At which biaxial strain in the (0001) plane does the band gap of Al2GeSnO6 (R3) come to 1.208 eV, within 0.010 eV? This was determined from PBEsol calculations in VASP. Calculations can be carried out at -1.2, 0, +1.2 and +2.4 % only.

The first run, at 0 %, gives 1.379 eV.

Too high a value is obtained. To find the direction, a further run was made at +1.2 %, with a result of 1.301 eV.

The linear estimate based on the last two points is about +2.6 %. Since +2.4 % is the nearest setting that can be used, it was run next and yields 1.214 eV.

This falls within the tolerance, so the search is complete after three runs.